The aim is to find, among 9 crystals of space group P-43m that contain selenium, one whose lattice parameter a comes to 6.22 Å, within 0.04 Å. I ran PET-MAD-S 1.6+D3(BJ) in UPET 0.3.1 for one candidate at a time. The table below gives the known mean atomic mass of every candidate.

```
candidate  mean atomic mass (u)
Cd4TeSe3                  101.8
Hg4Se3S                   133.9
Cd4Se3S                    89.8
Hg4Te3Se                  158.0
Be4Te3Se                   62.2
Cd4SeS3                    78.1
Be4TeSe3                   50.1
Hg4TeSe3                  145.9
Cd4Te3Se                  113.9
```

In my earlier results for crystals of space group P-43m that contain selenium, those with a higher mean atomic mass mostly also have a larger lattice parameter a. I used this to guide the choice, but only within crystals of space group P-43m that contain selenium. I calculated Be4Te3Se first. The result was 5.50 Å. The value lies below the target, so I went on to Cd4Te3Se, whose mean atomic mass is higher (113.9 u). It gave 6.41 Å. The last two results place the target at a mean atomic mass of about 103.1 u on a straight line. Nearest among the remaining crystals is Cd4TeSe3 (101.8 u), which gave 6.21 Å. Since this result is within the tolerance, I stopped here. This is the crystal the search was for.